This search aims to find which of 14 single layers reaches an electron affinity of 3.346 eV, to within 0.200 eV. The calculations use PBE+D3 in CP2K, one crystal after another. Each candidate's mean nearest-neighbour distance has been calculated before, and those values are collected below.

| candidate | mean nearest-neighbour distance (Å) |
|---|---|
| BaSnF4 | 2.3705 |
| GaN | 1.8592 |
| CdPbO2 | 2.2635 |
| MgZnCl4 | 2.4940 |
| InSbTeSe2 | 2.8741 |
| AlB3N4 | 1.5020 |
| AlClO | 2.0158 |
| BiSbTe2Se | 3.0152 |
| ZnSn2O3 | 2.1216 |
| As | 2.4984 |
| InSe | 2.6766 |
| P | 2.2249 |
| Bi2S2O | 2.5283 |
| InBiSe3 | 2.7906 |

Earlier results for single layers offer a useful guide: among them, a larger mean nearest-neighbour distance mostly goes with a larger electron affinity. That pattern shapes the choice of which candidate to try.

To start with, GaN is calculated and gives 3.116 eV. That is too low, so the next candidate should have a larger mean nearest-neighbour distance: AlClO, with 2.0158 Å. It gives 1.995 eV. Against expectation, AlClO takes the value away from the target. The mean nearest-neighbour distance alone cannot decide the matter, and the search goes on. Being too low, the result points towards a larger mean nearest-neighbour distance, so As is tried next. Its mean nearest-neighbour distance is 2.4984 Å, and it yields 3.547 eV. A straight line through the last two results puts the target at a mean nearest-neighbour distance of about 2.4359 Å. Of the crystals left, MgZnCl4 comes closest with 2.4940 Å, and it gives 3.484 eV. That is within the tolerance, so this crystal is the one the search was looking for, found after four runs.